Which of 11 crystals of space group Pnma has a density of 1.6 g/cm³, to within 0.3 g/cm³? The density is obtained candidate by candidate from PBE calculations in VASP. Already known for all candidates is the mean atomic mass, shown in the table below.

| candidate | mean atomic mass (u) |
|---|---|
| BaH2 | 46.45 |
| PdGe | 89.53 |
| Rb | 85.47 |
| WP | 107.41 |
| CdTe | 120.00 |
| LiF | 12.97 |
| Na | 22.99 |
| PrScO3 | 46.77 |
| In | 114.82 |
| BeH | 5.01 |
| Ni2Si | 48.49 |

Earlier results for crystals of space group Pnma show that those with a higher mean atomic mass mostly have a higher density. This trend guides the choice of candidates. For the first candidate, CdTe, the calculation gives 4.8 g/cm³. As the result exceeds the target, the next candidate has a lower mean atomic mass. This is Rb, at 85.47 u, which gives 1.5 g/cm³. This crystal is therefore the one sought, and the search ends.